Which of the films with (001) faces that contain oxygen meets the electron affinity requirement

Goal: pick, from 11 films with (001) faces that contain oxygen, a crystal with an electron affinity of 3.5 eV within 0.1 eV. The electron affinity comes from SCAN runs in VASP 6.6.1, one candidate at a time. These calculations use structures previously relaxed with PBEsol.

The table below lists the band gap of each candidate from earlier calculations.

```
candidate      crystal structure                    film  band gap (eV)
LuVO4(001)                I4_1/a                  11.0 Å          2.850
MnWO4(001)                  P2/c                  10.0 Å          1.460
Ti3SO5(001)                    –  14 Å, S at the surface          2.310
MgO(001)               rock salt                  10.5 Å          4.223
LaNbO4(001)               I4_1/a                  11.5 Å          4.317
MgTa2O6(001)            P4_2/mnm                  18.4 Å          3.051
Na2SO4(001)                 Fddd                  15.4 Å          5.574
SnO2(001)                 rutile                   9.6 Å          1.068
GeO2(001)                   Pbcn                   9.6 Å          2.881
Zn2Te3O8(001)               C2/c                   5.8 Å          3.680
Zr3S2O4(001)                   –   8 Å, S at the surface          1.822
```

Earlier results show a trend within films with (001) faces that contain oxygen. A larger band gap mostly comes with a smaller electron affinity, which points to the next candidate.

1. The first candidate is Zn2Te3O8(001), with an electron affinity of 2.4 eV.
2. The result falls short of the target. We move to a smaller band gap and take GeO2(001) (2.881 eV), which yields 5.1 eV.
3. Fitting a straight line to the last two points gives a band gap of roughly 3.354 eV. Of the remaining crystals, MgTa2O6(001) comes closest at 3.051 eV. It yields 4.8 eV.

After three runs, the search stops with no hit. The rule that guides it points to a band gap from 3.051 eV to 3.680 eV, and the remaining candidates all lie outside that window. Zn2Te3O8(001) comes closest, with 2.4 eV.